For InNi2 (P6_3/mmc), the pressure giving a mean nearest-neighbour distance of 2.50 Å within 0.01 Å is sought through PBE calculations in VASP 6.6.1. Runs are available at 0, 2, 4 and 6 GPa and at no intermediate values.

A first calculation at 0 GPa returns 2.54 Å.

Because pressure usually brings the atoms closer together, a result that is too high points to 2 GPa as the next setting. This run gives 2.53 Å.

Since the previous step did not go far enough, 4 GPa is tried and returns 2.52 Å.

The last step went the right way but not far enough, so 6 GPa is next. It gives 2.50 Å.

This lies within the tolerance of the target, so the search ends after four runs.